Strain along [0001] under uniaxial stress and the transverse strain of K2SeO (P6_3mc)

Sought here is the strain along [0001] under uniaxial stress at which K2SeO (P6_3mc) attains a transverse strain of -0.17 %, within 0.03 %, as calculated with LDA in VASP 6.6.1. Runs are restricted to -1.6, -0.8, +0.8 and +1.6 %, and no intermediate settings can be computed.

A first run at -0.8 % results in 0.16 %. So far the value is too high. Since a crystal that is stretched in one direction usually shrinks across it, the next setting lies on the side that corrects this, and +1.6 % gives -0.30 %. A straight line through the last two runs reaches the target at about +0.92 %. The nearest available setting is +0.8 %, which gives -0.16 %. This lies within the tolerance, and the search ends here.